Finding the biaxial strain in the (100) plane that gives SiGeAs2O (Cc) a chosen minimum direct gap

We want the minimum direct gap of SiGeAs2O (Cc) to come to 0.757 eV, give or take 0.009 eV, by changing the biaxial strain in the (100) plane. Each run is a calculation with PBEsol in GPAW 26.7.0. Only the following settings are available for runs: -3.6, -2.4, -1.2 and 0 %.

We begin at 0 % and obtain 0.934 eV. The result at the extreme setting exceeds the target, which leaves settings on a single side. Of these, −1.2 % is the next to run, and it returns 0.887 eV. Drawing a straight line through the last two results, we expect the target near −4.5 %. We run at −3.6 %, the closest setting available, and obtain 0.763 eV. We have reached the target of 0.757 eV within the tolerance, which ends the search.

For reference, all runs are collected in the following table in the order they were made.

| strain (%) | minimum direct gap (eV) |
|---|---|
| 0 | 0.934 |
| −1.2 | 0.887 |
| −3.6 | 0.763 |